# Search over thickness of a film with (11-20) faces for a chosen surface energy of ZrMoP2 (P-6m2)

I want the thickness of a film with (11-20) faces at which ZrMoP2 (P-6m2) has a surface energy of 2.161 J/m², to within 0.008 J/m². The runs are PBEsol calculations in Quantum ESPRESSO 7.5. I can only run the calculations at 4.9, 6.6, 8.2 and 9.9 Å.

The first setting I try is 9.9 Å. Result: 2.320 J/m². With the first run at an end of the range and its value too high, only settings on one side remain. I tried 8.2 Å and got 2.308 J/m². Right direction, too small a step. Next run at 4.9 Å: 2.160 J/m². Close enough to 2.161 J/m². I stop the search after three runs.